Runs with r2SCAN+D4 in VASP are used to find the share of S replaced by Te at which SiS2 (Ibam) reaches a mean nearest-neighbour distance of 2.221 Å. A deviation of up to 0.010 Å is accepted. The runs are limited to 0, 25, 50, 75 and 100 %.

The first run, at 50 %, gives 2.266 Å. This lies above the target. A second run at 75 % should show which way to go. It yields 2.335 Å. By a linear estimate, the target lies at about 34 %. The next run is at 25 %, the nearest available setting. It yields 2.196 Å. Neither 25 % nor 50 % gives a result within the tolerance. Their results lie on either side of 2.221 Å. Of the two, 25 % comes closer, with 2.196 Å. A straight line through both results meets the target at about 34 %.

The table below lists all runs in the order they were made.

| share replaced (%) | mean nearest-neighbour distance (Å) |
|---|---|
| 50 | 2.266 |
| 75 | 2.335 |
| 25 | 2.196 |